# Finding a crystal with a given density among crystals that contain carbon

We searched 13 crystals that contain carbon for one with a density of 2.05 g/cm³, within 0.30 g/cm³, computing the density of each candidate in turn with PBE in CP2K 2026.2.

The candidates and their known mean atomic mass are as follows.

| candidate | structure | mean atomic mass (u) |
|---|---|---|
| NbBC2 | P6_3mc | 31.93 |
| HfTa2W3C6 | Pm | 97.00 |
| TiNbC2 | P4/mmm | 41.20 |
| TiTaC2 | R-3m | 63.21 |
| HfTa2Mo3C6 | Pm | 75.03 |
| Y2CO | R-3m | 51.46 |
| Ti3VCN3 | Amm2 | 31.07 |
| KYC4 | C2/m | 29.34 |
| CaCN2 | R-3m | 20.03 |
| TaGaC2 | P3m1 | 68.67 |
| Hf5As4C | R-3m | 120.41 |
| Cs2PtC2 | P-3m1 | 96.98 |
| Ti3CN2 | Immm | 30.60 |

Among crystals that contain carbon, a higher mean atomic mass has mostly gone with a higher density in earlier results, and this guides which candidate to try.

For KYC4, the first candidate, the density is 2.66 g/cm³.

Too high, so a lower mean atomic mass was needed next. CaCN2, with a mean atomic mass of 20.03 u, yields 2.22 g/cm³.

This is within the tolerance, so the crystal sought has been found after two runs.